The question here is at which biaxial strain in the (0001) plane the band gap of AlIn3O6 (R3) reaches 3.460 eV, within 0.010 eV. We'll answer it with HSE06@PBE calculations in GPAW. All structures had already been relaxed with PBEsol before these calculations. We can only run it at -3.6, -2.4, -1.2 and 0 %, so those are the settings to pick from.

We start at -3.6 % and get 3.585 eV. Too high on the first try, and that was at the end of the range, so there is nothing further in that direction. We go to -2.4 %, which comes out at 3.535 eV. We're getting closer, but we need to go further. At 0 % we get 3.351 eV. From a straight line through the last two runs, the target should be around -1.4 %. We run at -1.2 %, the nearest available setting, and get 3.458 eV. This is close enough to 3.460 eV, within the tolerance, so the search is done after four runs.